**The biaxial strain in the (0001) plane at which Cu3BiS3 (R-3) reaches the wanted mean nearest-neighbour distance**

The question was at which biaxial strain in the (0001) plane the mean nearest-neighbour distance of Cu3BiS3 (R-3) reaches 2.380 Å, to within 0.001 Å. I've tried to answer it with PBEsol calculations in VASP. The set-up only allows runs at -1.6, -0.8, 0, +0.8 and +1.6 %, so I can't check any intermediate values.

I started at 0 %, which gave 2.386 Å.

Because stretching a crystal usually moves its atoms apart, a value that is too high tells you which side of the range to search. I therefore went to -0.8 % and got 2.380 Å. That falls within the tolerance, so no further runs were needed.